# On the biaxial strain in the (10-10) plane required for a given mean nearest-neighbour distance in AlCuO2 (P6_3/mmc)

Using Quantum ESPRESSO and PBEsol, a series of runs was performed on AlCuO2 (P6_3/mmc) to locate the biaxial strain in the (10-10) plane at which its mean nearest-neighbour distance equals 1.8800 Å within 0.0020 Å. Calculations are available only at -0.8, 0, +0.8 and +1.6 %.

The value obtained at -0.8 %, the starting point, is 1.8549 Å. The result up to this point is too low. Given that stretching a crystal usually moves its atoms apart, the setting 0 % is taken next, and it gives 1.8682 Å. A straight line through the last two runs reaches the target at about +0.71 %. The nearest available setting, +0.8 %, gives 1.8786 Å. The result is within the tolerance, so no further runs are needed. The search required three runs in total.

The following table gives all runs described above, in the order in which they were made.

| strain (%) | mean nearest-neighbour distance (Å) |
|---|---|
| -0.8 | 1.8549 |
| 0 | 1.8682 |
| 0.8 | 1.8786 |